# Matching a required band gap within a set of crystals with the rock-salt structure

Among 12 crystals with the rock-salt structure, the search looks for one with a band gap of 0.993 eV, within 0.200 eV. Each candidate is calculated separately with HSE03 in VASP. A prior relaxation with PBE provided the crystal structures for these calculations. The table below gives the known mean atomic mass for every candidate.

<table>
<tr><th>candidate</th><th>mean atomic mass (u)</th></tr>
<tr><td>LaSb</td><td>130</td></tr>
<tr><td>KF</td><td>29</td></tr>
<tr><td>AlP</td><td>29</td></tr>
<tr><td>ZnO</td><td>41</td></tr>
<tr><td>ScN</td><td>29</td></tr>
<tr><td>AlN</td><td>20</td></tr>
<tr><td>LaBi</td><td>174</td></tr>
<tr><td>AlSb</td><td>74</td></tr>
<tr><td>PbTe</td><td>167</td></tr>
<tr><td>MgO</td><td>20</td></tr>
<tr><td>CdS</td><td>72</td></tr>
<tr><td>TlCl</td><td>120</td></tr>
</table>

The choice of candidate follows a trend from earlier results for crystals with the rock-salt structure: where the mean atomic mass is higher, the band gap is mostly smaller. Calculation of MgO comes first and gives 5.887 eV. To lower the result, the search moves to a higher mean atomic mass, choosing TlCl (120 u). Its result is 3.134 eV. The result lies above the target. Next is PbTe, whose mean atomic mass of 167 u is higher, and the calculation gives 1.084 eV. This crystal meets the target of 0.993 eV, found after three runs.